### A screen of crystals of space group Cc for a given minimum optical phonon frequency

The aim is to find, among 12 crystals of space group Cc, one with a minimum optical phonon frequency of 80 cm⁻¹ (tolerance 4 cm⁻¹). Candidates are calculated one by one using MACE-MPA-0 in MACE. For reference, the mean atomic mass of every candidate is given below.

| candidate | mean atomic mass (u) |
|---|---|
| Ag2PbTe3 | 134 |
| SiSnN2O | 38 |
| KFeSeS | 51 |
| Mg2HfSiO6 | 35 |
| SiGeN2O | 29 |
| Ca2YNbO6 | 36 |
| ZrSiN2O | 33 |
| HfGeN2O | 59 |
| TiSiN2O | 24 |
| GaCuTeSe | 85 |
| Ge2PNO | 41 |
| HfSiN2O | 50 |

Earlier results for crystals of space group Cc show that those with a higher mean atomic mass mostly have a lower minimum optical phonon frequency, and this guided the choice of candidates.

Starting with HfSiN2O, the calculated minimum optical phonon frequency is 112 cm⁻¹. Too high. Moving to a higher mean atomic mass, the search takes GaCuTeSe, at 85 u, which returns 61 cm⁻¹. On a linear estimate the target corresponds to a mean atomic mass of about 72 u. Among those left, HfGeN2O lies closest with 59 u. Its result is 77 cm⁻¹. This crystal is therefore the one sought, and the search ends here.